This example shows how to search 12 crystals that contain phosphorus for a band gap of 1.325 eV, to within 0.050 eV, by calculating the band gap of one candidate at a time with rev-vdW-DF2 in CP2K.

Before we start, here is the mean atomic mass of each candidate, which is known in advance.

```
candidate      structure  mean atomic mass (u)
AlGaInP3            P3m1                    51
LiZnP       half-Heusler                    34
SrP2C               R-3m                    40
AlIn3As2P2            Pm                    73
Ba4BiP              Cmcm                   132
Al2In2SbP3          Amm2                    62
In2B2PN3              Cm                    41
RuAsP             Pmn2_1                    69
AlGa2AsP2         C222_1                    51
LaIrP             I4_1md                   121
Ga2PCl             P-6m2                    51
LaP            rock salt                    85
```

Among crystals that contain phosphorus, a higher mean atomic mass has mostly gone with a smaller band gap in earlier results, and this helps us decide what to try next.

The search starts with Ba4BiP, for which we obtain 0.000 eV.

We are below the target, so we go to AlGaInP3, whose mean atomic mass is lower at 51 u. This gives 0.897 eV.

Since the value is too low, we look for a lower mean atomic mass. LiZnP has 34 u, and its result is 1.303 eV.

This lies within the tolerance, so we have found our crystal after three runs.